Searching among crystals of space group R3 for a crystal with a given elastic constant C11

Here I look among 12 crystals of space group R3 for one with an elastic constant C11 of 97.20 GPa within 8.00 GPa, calculating each candidate in turn with SevenNet-l3i5 in SevenNet 0.13.0.

From earlier calculations, the candidates have the following volumes per atom.

```
candidate	volume per atom (Å³)
Ge3Sn3As8	26.600
Sc3Al4GaO12	9.901
MgZn3Cd2O6	13.820
CaSc2ZrO6	12.880
CaSc2TiO6	12.165
Al2GaInSe6	22.909
Zn2GePbO6	11.470
Co3PtSi3Ge	12.153
Nb3AlPtW3	16.711
VCo3Si4	11.664
CaSc2HfO6	12.748
LuScAlBiO6	12.393
```

I choose using a trend from earlier results for crystals of space group R3: where the volume per atom is larger, the elastic constant C11 is mostly lower.

My first choice is LuScAlBiO6, which gives 269.47 GPa. Too high. I move to a larger volume per atom and choose Ge3Sn3As8 (26.600 Å³), which gives 38.44 GPa. A straight line through the last two results puts the target at a volume per atom of about 22.987 Å³. Of the crystals left, Al2GaInSe6 comes nearest (22.909 Å³), and it gives 93.35 GPa. This crystal meets the requirement, and the search ends.